**Setting the shear strain between [001] and [010] to match a wanted band gap for VSbO5 (Amm2)**

The question here is at which shear strain between [001] and [010] the band gap of VSbO5 (Amm2) reaches 0.919 eV, within 0.010 eV. We answer it with SCAN calculations in VASP 6.6.1. We started from structures that had been relaxed with LDA. You can choose from 0, +2.25, +4.5 and +6.75 %. Other settings cannot be run.

Running at 0 % first, we obtain 0.622 eV.

With the first run at the end of the range already too low, every remaining candidate lies on one side. The workflow picks +2.25 % and obtains 0.818 eV.

The last step went the right way but not far enough, so we go further, to +6.75 %. It gives 0.916 eV.

That is close enough to 0.919 eV, and the search ends after three runs.